Calculations with PBEsol in the unnamed plane-wave code were used to determine the biaxial strain in the (100) plane at which the volume per atom of Ga3AsP2O12 (C2) reaches 13.378 Å³, within 0.020 Å³. No settings other than -0.8, 0, +0.8 and +1.6 % were considered in the calculations.

A first run is made at 0 %. It gives 13.249 Å³. The next run used +0.8 %, which gave 13.379 Å³. This setting was chosen on the side indicated by physics, since stretching a crystal usually gives it more volume and the preceding value was too low. The target 13.378 Å³ is thereby reached within the tolerance, and no further runs were made.